Among 9 crystals of two elements, one with a band gap of 2.3 eV, within 0.1 eV, is sought. Calculations use PBE+D3(BJ) in GPAW, for one candidate at a time.

The mean atomic mass of each candidate is already known. The table lists it.

\begin{tabular}{lr}
\hline
candidate & mean atomic mass (u) \\
\hline
ZrS2 (P4\_2/nmc) & 51.8 \\
SnCl4 (C2/c) & 52.1 \\
LaS (rock salt) & 85.5 \\
P2S3 (P2\_1/c) & 31.6 \\
MoS2 (CdI2 type) & 53.4 \\
MoSe2 (R3m) & 84.6 \\
RuS2 (CdI2 type) & 55.1 \\
TiBr3 (P6\_3/mcm) & 71.9 \\
SeCl4 (P2\_12\_12\_1) & 44.2 \\
\hline
\end{tabular}

In earlier results for crystals of two elements, the mean atomic mass and the band gap mostly move in opposite directions. A higher mean atomic mass thus points to a smaller band gap. This guides the choice.

1. The first candidate is LaS. Its band gap comes out at 0.0 eV.
2. Since the result is too low, SeCl4 comes next. Its mean atomic mass of 44.2 u is lower. The calculation gives 2.3 eV.

This is the crystal that was sought.